Calculations with LDA, performed in FLEUR for one candidate at a time, are used to find which of 9 crystals that contain tin has a density of states near the Fermi level of 0.57 states/eV per atom to within 0.02 states/eV per atom. The geometries were taken from an earlier relaxation with PBE+D3(BJ).

Known values of the mean atomic mass are listed for each candidate in the table below.

```
candidate         mean atomic mass (u)
VSnSe4 (P-3m1)                    80.9
TaSnTe4 (P3m1)                   135.0
TaSn2S6 (P-3m1)                   67.9
PtSn2 (P-3m1)                    144.2
ReSnSe3S (P3m1)                   95.6
ZrSnS4 (C2/m)                     56.4
NbSnTe4 (P3m1)                   120.3
ZrSnSe2S2 (P2/m)                  72.0
VSnTe4 (P3m1)                    113.3
```

In earlier results for crystals that contain tin, the crystals with a higher mean atomic mass mostly also have a higher density of states near the Fermi level. The search makes use of this.

ZrSnS4 is calculated first. Its density of states near the Fermi level is 0.13 states/eV per atom. This is too low, so a crystal with a higher mean atomic mass is taken next. The choice is VSnTe4, with a mean atomic mass of 113.3 u, and it gives 0.79 states/eV per atom. Drawing a straight line through the two most recent results, one expects the target at a mean atomic mass of roughly 94.3 u. Among those left, ReSnSe3S (95.6 u) is nearest, and its result is 0.58 states/eV per atom. It is thus the crystal that was sought, and the search ends here.